In this exercise, the mean nearest-neighbour distance of 10 crystals of space group I4/mmm is calculated one candidate at a time, using PET-OMat-S in UPET, until one comes within 0.04 Å of 2.18 Å. The table below lists the mean atomic mass of each candidate, which is already known.

```
candidate   mean atomic mass (u)
Li2As2C                       35
Zr4As4C                       75
AlFe2Mo                       59
Fe2CoPt5                     143
Ba2La2CdO6                    69
AlCo3Pb2                     103
Cs5Cd2As3                    111
AlCo2Pt                       85
Ir2RuSi6                      73
Sn                           119
```

Among crystals of space group I4/mmm, a higher mean atomic mass has mostly gone with a larger mean nearest-neighbour distance in earlier results. This helps us decide which candidate to try.

We start with Sn. Its mean nearest-neighbour distance is calculated to be 3.33 Å.

Since the value is too high, we try Li2As2C, whose mean atomic mass is lower at 35 u. The result is 2.15 Å.

The result for Li2As2C, 2.15 Å, is close enough to 2.18 Å, and the search ends after two runs.